**Matching a target volume per atom within crystals of four elements**

The search covers 11 crystals of four elements. The goal is a volume per atom of 15.372 Å³ within 0.500 Å³, calculated for each candidate in turn with PBE+D3(BJ) in VASP 6.6.1.

The table below lists the mean atomic mass of every candidate, which is already known.

```
candidate    structure  mean atomic mass (u)
Bi3SbTe4Se2         Pm                 141.7
Sb8Te5SeS6          Pm                  94.2
AuSbAsCl          P3m1                 107.3
VGaSe2S2            Pm                  57.1
Y2HSe2I           Pmm2                  77.3
LaSbI2N2          Pmm2                  90.4
Mo2Sn2TeSe7         Pm                  92.5
TiBeBi2O6         P4mm                  57.1
Sr3Fe2Cl2O5     I4/mmm                  43.8
Sb2AsPO8            Pm                  39.8
MgCdSeS           P3m1                  61.9
```

Among crystals of four elements, those with a higher mean atomic mass mostly have a larger volume per atom in earlier results, and this guides our choice.

First you compute Sb8Te5SeS6 and get 27.554 Å³.

That is too high, so the next candidate has a lower mean atomic mass: Sr3Fe2Cl2O5, with 43.8 u. It gives 15.191 Å³.

That matches the target of 15.372 Å³, and the search ends after two runs.